## Which pressure brings V3Ga (Pm-3n) to the wanted volume per atom

At which pressure does V3Ga (Pm-3n) reach a volume per atom of 12.2 Å³, within 0.1 Å³? I worked this out with PBEsol calculations in the unnamed plane-wave code. Only 0, 4, 8 and 16 GPa are available as settings for these runs.

Starting at 0 GPa, the calculation gave 13.2 Å³.
With the current value too high, and given that pressure lowers the volume per atom, the sensible next step was 4 GPa. It produced 12.9 Å³.
Going by a straight line through the last two points, about 13.3 GPa should hit the target. The nearest setting, 16 GPa, gave 12.2 Å³.
That was close enough, so the search ended after three runs.